We looked for the biaxial strain in the (001) plane that brings the mean nearest-neighbour distance of ZrV2 (cubic Laves) to 2.700 Å, with a tolerance of 0.006 Å, using PBEsol in Quantum ESPRESSO 7.5. Our choice was restricted to the settings we could actually run, which were -3.6, -2.4, -1.2 and 0 %.

We started at -1.2 % and got 2.683 Å. Since stretching a crystal usually moves its atoms apart and our value was too low, it made sense to try 0 % next. That run gave 2.713 Å. The target of 2.700 Å lies between the results for -1.2 % and 0 %, which are neighbouring settings, but neither result is within the tolerance. The closest one is 0 % with 2.713 Å. A straight line between the two results would reach the target at about -0.5 %.